The question here is at which pressure the density of BiFeO3 (R3c) reaches 8.665 g/cm³, within 0.020 g/cm³. We answer it with PBEsol+U calculations in SIESTA 5.4.2. Keep in mind that calculations can be run only at 0, 1.5, 3, 4.5 and 6 GPa, so the answer has to be one of these settings.

A first run at 3 GPa yields 8.624 g/cm³.

The result so far is too low, and pressure raises the density. On that basis the search continues with 6 GPa, which returns 8.800 g/cm³.

Since the results at 3 GPa and 6 GPa bracket the target, the next run is at 4.5 GPa, between the two. This gives 8.714 g/cm³.

Neither 3 GPa nor 4.5 GPa gives a result within the tolerance, although the target of 8.665 g/cm³ lies between them and they are adjacent among the available settings. The closer of the two is 3 GPa, with 8.624 g/cm³. Drawing a straight line between their results gives an estimate of about 3.7 GPa for the target.